The question here is at which pressure the lattice parameter c of ZnS (R3m) reaches 46.24 Å, within 0.09 Å. We answer it with PBE+D3(BJ) calculations in CP2K 2026.2. Runs can be done at 0, 3, 6 and 12 GPa, but not at any setting in between or beyond.

The first run, at 0 GPa, gives 46.77 Å. Physics helps here: pressure usually shortens the lattice parameters. As the current value is too high, we move to 6 GPa. The result is 45.78 Å. A straight line through the last two runs reaches the target at about 3.2 GPa. The nearest available setting is 3 GPa, which gives 46.24 Å. That falls close enough to 46.24 Å, and the search is done.

The following table gathers the runs above, listed in the sequence in which they were performed.

```
pressure (GPa),c (Å)
0,46.77
6,45.78
3,46.24
```